The biaxial strain in the (0001) plane at which TaN (WC type) has a mean nearest-neighbour distance of 2.2415 Å (tolerance 0.0006 Å) is determined from a series of SevenNet-0 calculations with SevenNet. Calculations are available only at 0, +0.5, +1 and +1.5 %.

Run 1: 0 %, result 2.2379 Å.

It is known that stretching a crystal usually moves its atoms apart. As the value so far is too low, the search continued with +1 %. The result was 2.2454 Å.

A straight line through the last two runs reaches the target at about +0.48 %. The nearest available setting is +0.5 %, which gives 2.2416 Å.

This is within the tolerance of the target, and the search ends.